**Targeting a specified mean nearest-neighbour distance in Hf4TiC5 (Immm) through control of biaxial strain in the (100) plane**

At what biaxial strain in the (100) plane does Hf4TiC5 (Immm) attain a mean nearest-neighbour distance of 2.289 Å, to within 0.002 Å? Calculations with r2SCAN in VASP 6.6.1 are used to answer this. Calculations are available only at the following settings: -1.6, -0.8, 0, +0.8 and +1.6 %.

The search begins at 0 %, where the result is 2.273 Å.
The result up to this point is too low. Given that stretching a crystal usually moves its atoms apart, the setting +0.8 % is examined next. It gives 2.283 Å.
The last two results, joined by a straight line, point to about +1.28 %. Calculation at the nearest available setting, +1.6 %, returns 2.289 Å.
The target of 2.289 Å is thereby met within the tolerance, and the search stops here.